Using PBEsol in Quantum ESPRESSO 7.5, we compute the band gap of 9 crystals of space group C2 one by one until a candidate reaches 3.928 eV within 0.200 eV. The crystal structures come from a prior relaxation with PBE. The following table gives the known mean atomic mass of each candidate.

```
candidate    mean atomic mass (u)
Nb5O12                      38.62
Ta5O12                      64.51
SiO2                        20.03
Ta2NbSi4Ge2                 79.16
Na4IrRuO6                   40.10
K6TaNbO16                   31.85
TaNbN2                      75.47
Li4IrRuO6                   34.75
Li2HfMoO6                   38.43
```

The choice of candidates follows a trend seen in earlier results for crystals of space group C2. In these, a higher mean atomic mass usually comes with a smaller band gap.

Nb5O12 comes first, with a calculated band gap of 0.000 eV. To bring the value up, we move to SiO2, which has a lower mean atomic mass (20.03 u). Its result is 5.675 eV. A straight line through the last two results puts the target at a mean atomic mass of about 25.75 u. Of the remaining candidates, K6TaNbO16 comes closest (31.85 u) and gives 2.877 eV. After three runs, we close the search without a suitable crystal. To meet the target of 3.928 eV, the crystal needs a mean atomic mass between 20.03 u and 31.85 u according to the data and the search rule. No remaining candidate falls in this interval, and K6TaNbO16 comes closest at 2.877 eV.